Search over biaxial strain in the (001) plane for a specified density of Na7LiB4O10 (P1)

We require the biaxial strain in the (001) plane that brings the density of Na7LiB4O10 (P1) to 2.392 g/cm³ (tolerance 0.005 g/cm³). Runs were made with VASP at the PBE level. The settings that can be calculated are -2, -1, 0, +1 and +2 %. Values in between cannot be run.

A first calculation at −2 % yields 2.473 g/cm³. Because stretching a crystal usually lowers its density, a value that is too high points towards −1 %. That setting is run next and yields 2.447 g/cm³. Drawing a straight line through the two most recent results puts the target near +1.1 %. At +1 %, the closest available setting, the result is 2.395 g/cm³. That is close enough to the target, and the search stops at this point.

A complete record of the runs, in order of execution, is given in the table below.

| strain (%) | density (g/cm³) |
|---|---|
| −2 | 2.473 |
| −1 | 2.447 |
| 1 | 2.395 |